## Search over share of Ge replaced by C for a target longitudinal speed of sound of Si5Ge3 (P-43m)

Which share of Ge replaced by C gives Si5Ge3 (P-43m) a longitudinal speed of sound of 8.2 km/s, to within 0.2 km/s? This is determined by calculations with PET-OMAD-S in UPET. Calculations are limited to 0, 33.3, 66.7 and 100 %.

Run 1, at 100 %: 10.2 km/s. Because the first run sat at the edge of the range and its value was too high, the search can only move in one direction. 33.3 % is next and yields 6.9 km/s. A linear estimate from the last two runs puts the target near 60 %. The next run is at 66.7 %, the closest setting available, and gives 8.1 km/s. That meets the target of 8.2 km/s. Search complete.

For reference, the runs described so far, in the order they were made:

| share replaced (%) | longitudinal speed of sound (km/s) |
|---|---|
| 100 | 10.2 |
| 33.3 | 6.9 |
| 66.7 | 8.1 |